The task was to set the pressure so that ZrTiSe4 (P-4m2) had a lattice parameter a of 4.4612 Å, within 0.0020 Å. Calculations with PET-OMAD-S in UPET answered it. We could run the calculations at 0, 1, 2 and 3 GPa and at no other settings.

The search began at 0 GPa, which gave 4.4916 Å. So far the result was too high. It is known that pressure usually shortens the lattice parameters. That pointed to 1 GPa as the next setting. The run gave 4.4768 Å. Fitting a straight line to the last two points gave about 2.1 GPa. At 2 GPa, the nearest available setting, the value was 4.4619 Å. The target was 4.4612 Å, and this result fell within the tolerance. The search ended.